### Finding the biaxial strain in the (001) plane that gives Mn2ReSnC (P4/mmm) a chosen density

At what biaxial strain in the (001) plane does the density of Mn2ReSnC (P4/mmm) reach 11.241 g/cm³, within 0.010 g/cm³? We answer this with calculations using PBEsol in VASP. Only the following settings are available for runs: -0.5, 0, +0.5 and +1 %.

A first calculation at -0.5 % yields 11.518 g/cm³. At this stage the value is too high. Physics helps with the next step: stretching a crystal usually lowers its density. We therefore choose 0 %, which gives 11.426 g/cm³. From a straight line through the last two points we estimate +1.01 %. The closest setting available is +1 %, giving 11.243 g/cm³. This result is close enough to the target of 11.241 g/cm³, and we stop here after three runs.